### A target surface energy among films with (11-20) faces

We're looking through 11 films with (11-20) faces for a surface energy of 0.33 J/m², with a tolerance of 0.06 J/m². The surface energy of each candidate is calculated with PET-OMAD-S in UPET 0.3.1 as we go.

The table below lists the mean nearest-neighbour distance of each candidate, known from earlier calculations.

| candidate | crystal structure | film | mean nearest-neighbour distance (Å) |
|---|---|---|---|
| GaAlAs2(11-20) | R3m | 8.1 Å | 2.4393 |
| ZnCuSe2(11-20) | R3m | 5.8 Å | 2.3375 |
| CoPtO2(11-20) | R-3m | 7.0 Å | 1.8795 |
| Cd2SeS(11-20) | P3m1 | 6.3 Å | 2.5044 |
| AgAu2Sn(11-20) | P-6m2 | 4.2 Å | 2.7016 |
| Al4C3(11-20) | R-3m | 8.3 Å | 1.9578 |
| Mg2Sn2As3(11-20) | R3m | 4.0 Å | 2.7007 |
| MgZn3HgS5(11-20) | R3m | 7.8 Å | 2.3066 |
| GeS(11-20) | R3m | 5.6 Å | 2.3444 |
| SnGeSiC(11-20) | P3m1 | 3.8 Å | 1.9962 |
| Cd2TeS(11-20) | R3m | 8.9 Å | 2.5556 |

Because earlier results for films with (11-20) faces show a larger mean nearest-neighbour distance mostly paired with a lower surface energy, the mean nearest-neighbour distance guides which candidate to try.

The first candidate is GaAlAs2(11-20), and it gives 0.71 J/m². That is too high, so a crystal with a larger mean nearest-neighbour distance comes next: Cd2TeS(11-20), with a mean nearest-neighbour distance of 2.5556 Å. It gives 0.23 J/m². A straight line through the last two results puts the target at a mean nearest-neighbour distance of about 2.5314 Å. Of the candidates left, Cd2SeS(11-20) is nearest, at 2.5044 Å, and gives 0.35 J/m². So this is the crystal we were looking for.